The task was to find the share of Te replaced by Se that brought the lattice parameter c of Cd4HgTe5 (Imm2) to 6.35 Å, within 0.02 Å. Each run was a PET-OMat-S+D3(BJ) calculation done in UPET. We could only run calculations at 0, 40, 60, 80 and 100 %, so we limited the search to these settings.

At 80 %, the first calculation gave 6.20 Å. Too low. One run did not tell us the direction, so we made a second one at 60 % and got 6.28 Å. From the last two points, a straight line gave about 43 % for the target. The nearest available setting was 40 %. It gave 6.35 Å. That result fell within the tolerance of the target, and we ended the search after three runs.

For reference, every run from the steps above is collected here in the order it was carried out.

```
share replaced (%)  c (Å)
80                   6.20
60                   6.28
40                   6.35
```